This search concerns NiPt3Si3Ge (Pm): which biaxial strain in the (010) plane brings its volume per atom to 14.642 Å³, within 0.020 Å³? Each run is a calculation with PBE in VASP. Runs can be carried out at the following settings only: -3.6, -2.4, -1.2 and 0 %.

Starting at −3.6 %, the result is 14.483 Å³. The value obtained is too low. Physically, stretching a crystal usually gives it more volume. The search accordingly proceeds to −2.4 %, with a result of 14.644 Å³.

The result lies within the tolerance of the target value, so the search is complete after two runs. Interpolating between the runs gives about −2.41 % for a value of exactly 14.642 Å³.